Screening crystals that contain cadmium by density

Among 8 crystals that contain cadmium, we seek one with a density of 4.7 g/cm³, allowing a deviation of 0.1 g/cm³. Each candidate is calculated separately with r2SCAN+rVV10, using the unnamed code.

The table below gives the mean atomic mass of each candidate, which was already known before the search began.

| candidate | mean atomic mass (u) |
|---|---|
| Mg2ZnCd3Se5S (P3m1) | 73.18 |
| Mg4CdSe2S3 (R3m) | 46.38 |
| Cd4Bi2O (I4/mmm) | 126.23 |
| Mg2CdS3 (Cc) | 42.87 |
| Cd2AsI (P3m1) | 106.66 |
| SrCaCd4Sb4 (C2/m) | 106.44 |
| Sr3Nb2CdO9 (P-3m1) | 47.00 |
| CdI2 (R-3m) | 122.07 |

Among crystals that contain cadmium, earlier results indicate that a higher mean atomic mass mostly goes with a higher density, so the search was steered by the mean atomic mass of each candidate.

The search begins with Mg4CdSe2S3, and the calculation gives 3.2 g/cm³. The value falls short, so Mg2ZnCd3Se5S is calculated next, as its mean atomic mass of 73.18 u is higher. This gives 4.7 g/cm³. With this the search ended, since this crystal meets the target of 4.7 g/cm³, after two runs in total.